At which pressure does the lattice parameter a of SiC (zinc blende) come to 4.367 Å, within 0.003 Å? Calculations with PBE in VASP 6.6.1 are used to answer this. Calculations are available only at the following settings: 0, 2, 4 and 8 GPa.

The first run, at 8 GPa, gives 4.328 Å. The next run uses 4 GPa and gives 4.353 Å. This choice follows from the value so far being too low, since pressure usually shortens the lattice parameters.

On a straight line through the two latest runs, the target falls at about 1.8 GPa. At 2 GPa, the nearest setting, the value is 4.366 Å. The result agrees with the target of 4.367 Å within the tolerance, so the search stops here.